We look for a density of 3.5 g/cm³, to within 0.3 g/cm³, among 10 crystals that contain boron, calculating the candidates one by one with PBE in VASP 6.6.1.

The table below lists the known mean atomic mass of each candidate.

| candidate | mean atomic mass (u) |
|---|---|
| ZrB2 (P4_2/nnm) | 38 |
| MnIrB3 (cubic perovskite) | 56 |
| PdIr3B (Pm-3m) | 139 |
| AlB2Sb3 (C2/m) | 69 |
| ZnBH6 (Fm-3m) | 10 |
| Ru5B3 (P-6m2) | 67 |
| HfSi2B2 (P-6m2) | 51 |
| BN (CsCl type) | 12 |
| RuB4 (Pm-3m) | 29 |
| SiB2 (R3m) | 17 |

Among crystals that contain boron, a higher mean atomic mass has mostly gone together with a higher density in earlier results. This helps us decide which candidate to try. Starting with MnIrB3, we get 6.9 g/cm³. The value is too high. RuB4 has a lower mean atomic mass, namely 29 u, so it comes next, giving 5.8 g/cm³. The result is above the target, so we pick a crystal with a lower mean atomic mass. BN, at 12 u, gives 3.3 g/cm³. The value agrees with the target within the tolerance, and the search is complete after three runs.